We look for a mean nearest-neighbour distance of 2.4313 Å, within 0.0200 Å, among 11 crystals of space group Cmcm that contain nitrogen. One crystal is calculated at a time. The method is PBE, and the program is VASP.

The table below gives the known mean atomic mass of every candidate.

```
candidate,mean atomic mass (u)
Zr3N2O3,44
BaCaZnN2,54
Al2GaN3,28
Sc3AlInN5,35
TaNb2N3,68
Ca3VN3,30
Zr3BiN,99
Mg2InN,44
CeNO4,36
ScAlGaN3,31
YSc2In2N5,48
```

Candidates are chosen with one trend in mind. In earlier results for crystals of space group Cmcm that contain nitrogen, those with a higher mean atomic mass mostly show a larger mean nearest-neighbour distance.

First, YSc2In2N5 is calculated. It gives 2.2970 Å.

The value falls short of the target. The search moves to a higher mean atomic mass. BaCaZnN2 has 54 u and gives 2.1151 Å.

BaCaZnN2 did not follow the tendency. Its result is further from the target. The mean atomic mass is not the whole story, and the search goes on. To bring the result up, we pick a crystal with a higher mean atomic mass, namely TaNb2N3 at 68 u. The calculation gives 2.2115 Å.

This lies below the target. Next is Zr3BiN, whose mean atomic mass is higher, at 99 u. Its result is 2.4398 Å.

The result is within the tolerance of the target. This crystal is the answer, found after four runs.